Using r2SCAN in VASP 6.6.1, the biaxial strain in the (001) plane is varied until the strain normal to the plane of GeSn (zinc blende) lies within 0.10 % of −0.71 %. Runs are possible at -1.6, -0.8, +0.8 and +1.6 % only, so the answer has to be one of these settings.

With the setting at +1.6 %, the first result is −1.39 %.

The value so far is too low. Since a crystal that is stretched in a plane usually gets thinner across it, the next setting is +0.8 %, which gives −0.70 %.

Here the target of −0.71 % is met within the tolerance, after two runs in total.

For exactly −0.71 %, interpolation between the runs gives about +0.812 %.